## Tuning the band gap of In2SeS (P3m1) by varying the number of layers

To find the number of layers at which In2SeS (P3m1) has a band gap of 0.91 eV (within 0.05 eV), I ran PBE+D3(BJ) calculations in VASP 6.6.1. Runs are restricted to the following settings: 1, 2, 3 and 4 layers.

At 4 layers, the first calculation gives 0.72 eV. The opening run was at the limit of the settings and gave too low a value. All other settings are therefore on the same side, and 3 layers came next. It returned 0.89 eV. This is close enough to 0.91 eV, and the search ends after two runs.